Problem: at which biaxial strain in the (001) plane does the density of CdHg5Te6 (C2) reach 7.74 g/cm³, within 0.02 g/cm³? We answer this with calculations using PBE in VASP 6.6.1. The calculations are limited to the settings 0, +1, +2 and +3 %.

A first calculation at +3 % yields 7.40 g/cm³. The value so far is too low. We know that stretching a crystal usually lowers its density. This tells us which side to search. The next setting is +2 %, and it gives 7.51 g/cm³.

The linear estimate is -0.1 %. Of the available settings, 0 % is nearest. It yields 7.75 g/cm³. This lies within the tolerance, so we are done.